For Al3In2As5 (C2), I'm looking for the biaxial strain in the (001) plane that gives a density of 4.621 g/cm³ ± 0.004 g/cm³, using PET-MAD-S 1.6 in UPET 0.3.1. Calculations were possible at -1.5, -1, -0.5 and 0 %, and at no other settings.

Starting at 0 % gives 4.564 g/cm³. Stretching a crystal usually lowers its density. Given that the value is too low, -1 % is the sensible next setting, and it gives 4.620 g/cm³. That is within the tolerance, so the search stops here.